Using PBEsol in GPAW, we search for the biaxial strain in the (001) plane that gives SiGeO4 (I-4) a density of 3.063 g/cm³, within a tolerance of 0.008 g/cm³. In this set of calculations, runs are possible at -3, -2, -1 and 0 % and nowhere in between.

Starting at 0 %, we obtain 2.966 g/cm³. So far the result is too low. We know that stretching a crystal usually lowers its density. That points us to −1 %, and this run gives 3.005 g/cm³. Right direction, too small a step. Going on to −2 % gives 3.045 g/cm³. The direction was right, but we are not there yet. At −3 %, further on, we get 3.086 g/cm³. There is no setting that meets the target. It lies between the results for −3 % and −2 %, and neither is close enough. We keep −2 % as the closest, with 3.045 g/cm³, and note that a linear interpolation gives about −2.4 % for 3.063 g/cm³.